The question is which of 10 crystals of space group Cm has a maximum zone-centre phonon frequency without LO shift of 234.5 cm⁻¹, within 20.0 cm⁻¹. The maximum zone-centre phonon frequency without LO shift is calculated for one candidate at a time with PET-OMAD-S in UPET.

Earlier calculations provide the mean nearest-neighbour distance for all candidates. The table gives them.

| candidate | mean nearest-neighbour distance (Å) |
|---|---|
| ZnCdHgTe3 | 2.69 |
| Al8Cu4AgIr3 | 2.49 |
| YAlInN3 | 2.02 |
| GaIn4BSb6 | 2.62 |
| GaB5As3N3 | 1.72 |
| Ga7Sb4As3 | 2.52 |
| B4Sb2AsP | 2.06 |
| In2Ag2Si | 2.77 |
| Al2PN | 2.03 |
| Sc3SbTe5Se | 2.82 |

For crystals of space group Cm, the mean nearest-neighbour distance and the maximum zone-centre phonon frequency without LO shift tend to move in opposite directions. A larger mean nearest-neighbour distance usually means a lower maximum zone-centre phonon frequency without LO shift. The search uses this pattern.

First, Al2PN is calculated. It gives 635.4 cm⁻¹.

This is above the target. The next candidate should have a larger mean nearest-neighbour distance. The choice is GaIn4BSb6 (2.62 Å), which gives 476.7 cm⁻¹.

The value is too high. The search moves to a larger mean nearest-neighbour distance. For Sc3SbTe5Se, with 2.82 Å, the result is 251.6 cm⁻¹.

This crystal is the one that was looked for.